## Finding the pressure that gives Ge7Sn (Cm) a chosen lattice parameter a

At what pressure does the lattice parameter a of Ge7Sn (Cm) come to 13.5251 Å, give or take 0.0070 Å? This search answers the question with PET-MAD-S 1.6 calculations run in UPET. Runs are available at 0, 0.5, 1 and 2 GPa and at no other settings.

The search opens with a run at 0 GPa, which gives 13.6061 Å.

The value obtained so far is too high. Since pressure usually shortens the lattice parameters, the next run uses 1 GPa, which gives 13.5297 Å. The result is close enough to the target of 13.5251 Å, and no further runs are needed.